Tuning the volume per atom of Zr2Hf2Se5S3 (P3m1) by varying the biaxial strain in the (0001) plane

Search over biaxial strain in the (0001) plane for Zr2Hf2Se5S3 (P3m1), target volume per atom 23.483 Å³ within 0.050 Å³, using LDA in SIESTA. Settings other than 0, +1, +2 and +3 % cannot be run.

Start at 0 %, giving 22.772 Å³.

Because stretching a crystal usually gives it more volume and the current value is too low, +2 % is tried next. It gives 23.470 Å³. The target of 23.483 Å³ is met within tolerance, so the search stops here.